# Debye temperature among crystals of three elements

Exercise: which of 10 crystals of three elements has a Debye temperature of 487.9 K, within 20.0 K? The Debye temperature is calculated one candidate at a time with PBE in VASP 6.6.1. The mean nearest-neighbour distance of each candidate is known from earlier calculations and is listed below.

```
candidate,mean nearest-neighbour distance (Å)
VAlO4 (Cmmm),1.8813
LuSbO4 (P2_12_12),2.0297
CsNaI2 (P-3m1),3.4857
MgZnO2 (R-3m),2.1370
TaNbN2 (Pmm2),2.2279
Mo2AsP (Pmn2_1),2.4876
Zn2TeS (R3m),2.4413
LiScO2 (P-6m2),2.0631
Cs3KBr4 (Im-3m),3.7450
TaNbSi (P3m1),2.5557
```

In earlier results for crystals of three elements, crystals with a larger mean nearest-neighbour distance mostly have a lower Debye temperature. This rule, which applies to crystals of three elements, directs the search.

The first candidate is VAlO4. Its Debye temperature comes out as 823.2 K. The result exceeds the target. We therefore choose TaNbSi, whose mean nearest-neighbour distance is larger (2.5557 Å), and obtain 260.9 K. A linear estimate based on the last two runs points to a mean nearest-neighbour distance of about 2.2834 Å. TaNbN2, at 2.2279 Å, is the nearest remaining choice and gives 662.3 K. Linear estimate from the last two points: a mean nearest-neighbour distance of about 2.3703 Å. The closest remaining candidate is Zn2TeS, at 2.4413 Å, which gives 262.3 K. The search stops here after four runs. The rule and the data collected up to this point place the mean nearest-neighbour distance of the wanted crystal between 2.2279 Å and 2.4413 Å, and none of the remaining candidates falls in that range. Of all results, TaNbN2's value of 662.3 K came closest.